The question was at which biaxial strain in the (0001) plane the in-plane stress of Ga4Se3S (R3m) reached 1.9 GPa, within 0.2 GPa. I answered it with calculations using PET-OMat-S+D3(BJ) in UPET. The set of settings open to calculation was -1.6, -0.8, +0.8 and +1.6 %, and nothing else.

I started at -1.6 %, which gave -2.1 GPa. With the result too low, I used the fact that more stretching needs more tensile stress to pick the side of the next step. +0.8 % gave 0.9 GPa. From a linear estimate based on the last two runs, the target lay at about +1.60 %. I used +1.6 %, the nearest setting available, and got 1.8 GPa. That was within the tolerance of the target, so the search stopped there.